With PBE in VASP, the formation energy of 13 crystals that contain gadolinium is calculated in turn to find one within 0.100 eV/atom of -0.434 eV/atom.

Earlier calculations give the mean nearest-neighbour distance of each candidate:

```
candidate          mean nearest-neighbour distance (Å)
Gd3SnC (Pm-3m)                                   2.679
GdMn2Sb2 (P-3m1)                                 2.806
GdCo2GeSn (I4mm)                                 2.522
GdInO3 (C2/m)                                    2.175
LaGdO3 (P3m1)                                    2.363
LaGdCu2O4 (C2/m)                                 1.963
GdSeS (P4/nmm)                                   2.828
GdMnPb (P6_3/mmc)                                2.987
SrGdCu10 (P6/mmm)                                2.597
GdY2SbC (P4/mmm)                                 2.646
GdScO3 (Pnma)                                    2.143
GdFe2Sb2 (I4/mmm)                                2.754
GdScSb4 (Amm2)                                   3.131
```

In earlier results for crystals that contain gadolinium, mean nearest-neighbour distance and formation energy mostly rise together, a larger mean nearest-neighbour distance coming with a higher formation energy. The next candidate is chosen accordingly.

For LaGdCu2O4, the first candidate, the formation energy is -2.342 eV/atom. The value is too low, so GdCo2GeSn is tried next for its larger mean nearest-neighbour distance of 2.522 Å. It gives -0.430 eV/atom. This crystal is the one looked for, found after two runs.